A search over the biaxial strain in the (110) plane for a target strain normal to the plane in ScHfFe4 (F-43m)

Here I looked for the biaxial strain in the (110) plane that gives ScHfFe4 (F-43m) a strain normal to the plane of 1.07 %, allowing a deviation of 0.10 %. All runs used PET-OMat-S in UPET 0.3.1. One thing to be aware of is that the setting cannot be varied freely. Runs are possible at -3, -1.5, +1.5 and +3 % and at no other values.

Starting at +1.5 %, the value is -1.02 %. The current result is too low, and a crystal that is stretched in a plane usually gets thinner across it. Putting those two together, the next setting to try was -3 %. It gave 1.48 %. Since the target falls between the values at -3 % and +1.5 %, I tried -1.5 %, which lies in between. That gives 0.76 %. Neither -3 % nor -1.5 % gives a value within the tolerance, although the target of 1.07 % lies between their results and they are adjacent settings. The closest is -1.5 %, with 0.76 %. A linear estimate places the target at about -2.1 %.

If it helps, this table lists each run from the first to the last.

| strain (%) | normal strain (%) |
|---|---|
| 1.5 | -1.02 |
| -3 | 1.48 |
| -1.5 | 0.76 |